The goal is a density of 8.009 g/cm³, within 0.030 g/cm³, for NbAs (I4_1md), and the setting we vary is the biaxial strain in the (100) plane. All runs use PBEsol in GPAW. Runs are only possible at the following settings: -3, -1.5, 0, +1.5 and +3 %.

A first run at 0 % comes out at 8.133 g/cm³. Our current value is too high. Physics points the way here: stretching a crystal usually lowers its density. Following that, we moved to +3 % and obtained 7.882 g/cm³. A straight line through the last two runs reaches the target at about +1.5 %. The nearest available setting is +1.5 %, and it gives 8.006 g/cm³. This lies within the tolerance of the target, so the search ends here, after three runs.

The table below lists every run described above, in the order they were carried out.

| strain (%) | density (g/cm³) |
|---|---|
| 0 | 8.133 |
| 3 | 7.882 |
| 1.5 | 8.006 |